Search for the biaxial strain in the (001) plane that gives CsF (rock salt) the wanted effective hole mass

At which biaxial strain in the (001) plane does the effective hole mass of CsF (rock salt) reach 1.904 mₑ, within 0.010 mₑ? This was determined with PBEsol calculations in Elk. All crystal structures were relaxed beforehand with r2SCAN. Only the settings -3, -2, -1 and 0 % were accessible in the calculations.

A value of 1.650 mₑ is obtained in the first run, at -3 %. The first run was made at one end of the available range, and its result was too low. Only settings on one side of it therefore remain, and the next run uses -2 %, which gives 1.737 mₑ. Joining the last two runs by a straight line gives an estimate of about -0.1 %, and the closest setting that can be used, 0 %, gives 1.903 mₑ. With this value inside the tolerance, the search is complete.